**Electron affinity across films with (11-20) faces that contain arsenic**

There are 9 films with (11-20) faces that contain arsenic to choose from. We want one whose electron affinity is 4.47 eV, to within 0.02 eV. The electron affinity is calculated for each candidate in turn, with CP2K 2026.2 at the PBE+D3(BJ) level. Before these calculations, all structures had been relaxed with PBE.

For each candidate, the band gap is known from earlier calculations. The table lists these values.

```
candidate	crystal structure	film	band gap (eV)
Ga3SbAs2(11-20)	P3m1	6.3 Å	0.30
Al4GaAs5(11-20)	R3m	6.1 Å	0.34
AlInAsP(11-20)	R3m	10.3 Å	0.93
GaIn2SbAs2(11-20)	P3m1	6.6 Å	0.40
In2BAs3(11-20)	P3m1	8.1 Å	0.62
Al3B3AsN5(11-20)	–	9 Å, As at the surface	1.46
Al2AsP(11-20)	R3m	7.9 Å	1.32
Al2Ga3As3P2(11-20)	R3m	8.0 Å	1.15
Ga4CdAs4Se(11-20)	R3m	8.2 Å	1.15
```

Earlier results for films with (11-20) faces that contain arsenic show a trend. Those with a larger band gap mostly have a smaller electron affinity. We use this to guide the choice.

First up is Al2Ga3As3P2(11-20), with an electron affinity of 4.09 eV. The result is below the target. The next candidate should have a smaller band gap. We take In2BAs3(11-20), whose band gap is 0.62 eV, and get 4.11 eV. This is too low. So we pick a crystal with a smaller band gap: Ga3SbAs2(11-20), at 0.30 eV. It gives 4.46 eV. This crystal meets the target of 4.47 eV within the tolerance. We stop here, after three runs.